### NiAs (NiAs type): control of the volume per atom by variation of the strain along [0001] under uniaxial stress

The strain along [0001] under uniaxial stress at which the volume per atom of NiAs (NiAs type) reaches 13.829 Å³, within 0.007 Å³, is determined from calculations with PBEsol in the unnamed plane-wave code. Runs can be carried out at -1.5, -0.75, 0, +0.75 and +1.5 % and at no other settings.

The initial run is performed at 0 % and gives 13.860 Å³.

Because stretching a crystal usually gives it more volume, and the current value is too high, the search was moved to −0.75 %. There, 13.824 Å³ was obtained. This result meets the target within the tolerance. The search was accordingly concluded, two runs having been made in all.